This brief records a search for the biaxial strain in the (0001) plane that brings the maximum atomic spin moment of Mn4S3O3 (R32) to 4.450 μB, to within 0.005 μB, using HSEsol as implemented in VASP. Prior to these calculations, all structures were relaxed using PBE. The admissible settings are limited to -1.5, 0, +1.5 and +3 %.

A first calculation is made at 0 %, with the result 4.418 μB. Being too low, the result calls for a second run to establish the direction. At +1.5 %, the value is 4.448 μB. The value is sufficiently close to the target of 4.450 μB, and the search is complete after two runs.